Using HSE06@PBE in GPAW 26.7.0, candidates from 9 films with (110) faces are calculated in turn to find an ionisation energy of 6.484 eV, within 0.100 eV. Relaxation was done separately, with r2SCAN, ahead of these calculations. Band gap of each candidate, from earlier calculations:

| candidate | crystal structure | film | band gap (eV) |
|---|---|---|---|
| LiF(110) | rock salt | 10.1 Å | 8.041 |
| Li2S(110) | antifluorite | 10.1 Å | 4.396 |
| BeSe(110) | zinc blende | 14.6 Å | 3.252 |
| AlAs(110) | zinc blende | 12.2 Å | 1.722 |
| BN(110) | zinc blende | 7.6 Å | 3.941 |
| ZnTe(110) | zinc blende | 4.3 Å | 3.197 |
| ZrSiO4(110) | I4_1/amd | 9.4 Å | 6.318 |
| SiGe(110) | zinc blende | 4.0 Å, H-capped | 2.931 |
| KCl(110) | rock salt | 6.6 Å | 5.365 |

Earlier results for films with (110) faces show that those with a larger band gap mostly have a higher ionisation energy. This guides the choice. The search begins with BN(110), whose ionisation energy is 7.490 eV. The value lies above the target. A smaller band gap is called for, and SiGe(110), at 2.931 eV, gives 5.392 eV. The last two results give a linear estimate of about 3.457 eV for the band gap. Among the remaining crystals BeSe(110) is closest, at 3.252 eV. It gives 6.439 eV. This is the crystal sought, and the search ends.